Search over thickness of a film with (10-11) faces for a target band gap in SrMg2As2 (P-3m1)

For SrMg2As2 (P-3m1), the thickness of a film with (10-11) faces was sought at which the band gap equals 2.11 eV to within 0.01 eV, using the unnamed plane-wave code with HSE06. Runs can be carried out at 6.8, 10.1, 13.5 and 16.9 Å and at no other settings.

An initial calculation at 6.8 Å resulted in 2.18 eV. A value that was too high was obtained with the first run, which used an extreme setting. Settings on one side only are left to be tried. 10.1 Å was run next and yielded 2.11 eV. The required value of 2.11 eV is reproduced within the tolerance. No further settings were tried.